The question was which of 11 crystals that contain arsenic would give a minimum direct gap of 3.39 eV, with a tolerance of 0.10 eV. Candidates were calculated one after the other with PBEsol in VASP 6.6.1.

Before the search began, we collected the formation energy of each candidate from earlier calculations, as shown in the table.

| candidate | formation energy (eV/atom) |
|---|---|
| Al3Ga5As4P4 (R3m) | −0.41 |
| NbFeAs (half-Heusler) | −0.60 |
| Al5GaAs5P (Cm) | −0.43 |
| AlGaAsP (I2_12_12_1) | −0.42 |
| Na3AsS4 (I-43m) | −0.77 |
| Ba2Ca3As2O2 (I4/mmm) | −1.84 |
| Al7SbAs5P (R3m) | −0.38 |
| BaLi2MgAsPO8 (P3) | −2.43 |
| Al3In4As4P3 (R3m) | −0.30 |
| BiAsO4 (I-4) | −1.20 |
| AlGa2InAs2P2 (Pm) | −0.32 |

Previous results for crystals that contain arsenic pointed to a smaller minimum direct gap in those with a higher formation energy, and this served as the guide for the search.

The calculation for the first candidate, AlGaAsP, gave 1.41 eV.

Since the value was too low, the next candidate had a lower formation energy. This was BiAsO4, with a formation energy of −1.20 eV/atom, and it gave 3.35 eV.

This was the crystal in question, found after two runs.